The question considered here is the biaxial strain in its plane at which WMoTe4 (single layer) attains a minimum direct gap of 1.184 eV, with a tolerance of 0.010 eV. Calculations with r2SCAN, carried out in the unnamed code, are used to answer it. Calculations are available only at -1.6, -0.8, 0, +0.8 and +1.6 %.

Initially, a run is made at 0 %. It returns 1.114 eV.

The value lies below the target, but with only one point the direction in which to proceed is undetermined. A run at -0.8 % gives 1.185 eV.

The value is thus close enough to the target of 1.184 eV, and the search concludes.